# Search over biaxial strain in the (001) plane for a target density of NiPd3Ge4 (Pm)

This search looked for the biaxial strain in the (001) plane that brought the density of NiPd3Ge4 (Pm) to 8.65 g/cm³, within 0.02 g/cm³, using PBE calculations in CP2K. The settings open to the runs were limited to -1.2, 0, +1.2 and +2.4 %.

A first run was made at 0 %, giving 8.60 g/cm³. The value so far was too low. Since stretching a crystal usually lowers its density, the next run used -1.2 %, which gave 8.69 g/cm³. Since -1.2 % and 0 % are neighbouring settings and their results enclosed 8.65 g/cm³, no further runs were possible. Neither was within the tolerance. The closest value, 8.69 g/cm³, came from -1.2 %, and a straight line between the two results reached the target at about -0.7 %.